At which biaxial strain in the (001) plane does the in-plane stress of Al2GaInO6 (Cm) reach 0.857 GPa, within 0.200 GPa? We answer this with LDA calculations in VASP 6.6.1. Only the settings -1, -0.5, +0.5 and +1 % are available for runs.

Start with -0.5 %: the result is -0.817 GPa. Because more stretching needs more tensile stress, a value that is too low points to +0.5 %. That run gives 0.798 GPa. 0.798 GPa at +0.5 % meets the target. In total we needed two runs.